To find a maximum instantaneous d-shell moment of 1.778 μB within 0.090 μB among 11 crystals of three elements, the candidates are calculated one by one with PBEsol+DMFT in w2dynamics 1.1.5 on the bands of Quantum ESPRESSO 7.5. Before these calculations, all structures were relaxed with r2SCAN. The DMFT results are for the paramagnetic state at 600 K. The maximum lasting d-shell moment of the candidates, as obtained in earlier calculations, is summarised in the following table.

```
candidate	structure	max. lasting moment of a d shell (μB)
SrVO3	cubic perovskite	0.400
Ti2AlW	P4_2/mmc	0.277
Fe8Si7Ge	R3	0.338
Fe2NiSe4	C2/m	2.004
V2Zn5In	C222	3.133
MnCo5Pd2	I4/mmm	3.679
ZnCo2Si	P4/mmm	0.170
Al4RuOs	Pmc2_1	0.095
VCrNi8	P4/m	1.000
TiNiO3	R-3	1.845
ScPdP	half-Heusler	0.000
```

For crystals of three elements, earlier results indicate that the maximum lasting d-shell moment and the maximum instantaneous d-shell moment mostly rise together: a larger maximum lasting d-shell moment tends to accompany a larger maximum instantaneous d-shell moment. The choice of candidates follows this.

1. The search starts with Fe2NiSe4, whose maximum instantaneous d-shell moment comes out as 2.502 μB.
2. The result lies above the target. The search therefore moves to VCrNi8, whose maximum lasting d-shell moment is smaller at 1.000 μB, and obtains 2.348 μB.
3. This result is too high, so the next candidate has a smaller maximum lasting d-shell moment: ZnCo2Si, with 0.170 μB. It gives 1.311 μB.
4. A straight line through the previous two results reaches the target at a maximum lasting d-shell moment of about 0.544 μB. Calculating SrVO3, the closest remaining candidate at 0.400 μB, gives 1.578 μB.

After four runs, the search is closed without a result. The rule used to guide it, combined with the values found, requires a maximum lasting d-shell moment between 0.400 μB and 1.000 μB, and none of the candidates not yet tried lies in that range. Of the crystals computed, SrVO3 came closest, with 1.578 μB.